Using the unnamed code with PBEsol, we search for the biaxial strain in the (001) plane at which HfIr3 (Cu3Au type) reaches a density of 20.986 g/cm³, within 0.040 g/cm³. Calculations are available only at the following settings: -1.2, 0, +1.2 and +2.4 %.

At 0 %, the first calculation gives 20.762 g/cm³. The value so far is too low. Since stretching a crystal usually lowers its density, the next setting should lie on the side this indicates, so we try −1.2 %. It gives 21.000 g/cm³.

The search therefore ends after two runs, since the result is within the tolerance. If we interpolate between the runs, exactly 20.986 g/cm³ corresponds to about −1.13 %.